Objective: identify which of 10 crystals of four elements has a formation energy of -2.67 eV/atom, within 0.10 eV/atom. The formation energy is calculated with PBE in SIESTA, one candidate at a time. Volume per atom for each candidate, from earlier calculations:

| candidate | volume per atom (Å³) |
|---|---|
| Ti2TaVSi4 (Pmm2) | 14.70 |
| MnCoNiSn (F-43m) | 13.95 |
| Mg2Ag2CO (R3m) | 14.81 |
| GaInBAs3 (P3m1) | 22.60 |
| LaAl2BiO6 (I-42m) | 11.17 |
| MgZn2CdO4 (P3m1) | 13.46 |
| Cs4AgRhC4 (P-3m1) | 30.48 |
| AlGa2In3P6 (P3m1) | 24.00 |
| MgTi2ZnO6 (Cm) | 11.98 |
| Hf2TiRuN4 (Pmmm) | 10.98 |

Within crystals of four elements, earlier results link a larger volume per atom to a higher formation energy in most cases. The selection relies on this.

The search starts with Cs4AgRhC4, which gives 0.11 eV/atom. To bring the value down, a crystal with a smaller volume per atom is taken: MnCoNiSn, at 13.95 Å³. Its result is -0.08 eV/atom. Since the value exceeds the target, LaAl2BiO6 is chosen next for its smaller volume per atom of 11.17 Å³. Result: -2.72 eV/atom. This crystal is the one sought. The search is complete.